Runs with PET-OMAD-S+D3(BJ) in UPET 0.3.1 are used to determine the biaxial strain in the (100) plane at which Cd2Hg2Te3S (Pm) has a strain normal to the plane of -2.09 %, within 0.40 %. Calculations are available only at -2.4, -1.2, +1.2 and +2.4 %.

The search begins at +2.4 %, which gives -3.85 %. At this stage the result is too low. It is known that a crystal that is stretched in a plane usually gets thinner across it, so the search moved to +1.2 %, which gave -1.88 %. The result is within the tolerance, and no further runs are needed. By interpolation, a value of exactly -2.09 % corresponds to about +1.33 %.